Search over biaxial strain in the (001) plane for a target volume per atom in Ta2NbCN2 (Imm2)

For Ta2NbCN2 (Imm2), the goal is a volume per atom of 11.48 Å³ within 0.03 Å³, and the biaxial strain in the (001) plane that gives it is sought through PBE calculations in VASP. Only the settings -2, -1, 0, +1 and +2 % were available for the runs.

Starting at 0 %, the calculation gives 11.80 Å³.

With the value too high, the choice of the next setting follows from the fact that stretching a crystal usually gives it more volume. It is -2 %, with a result of 11.50 Å³.

Here the target of 11.48 Å³ is met within the tolerance, after two runs in total.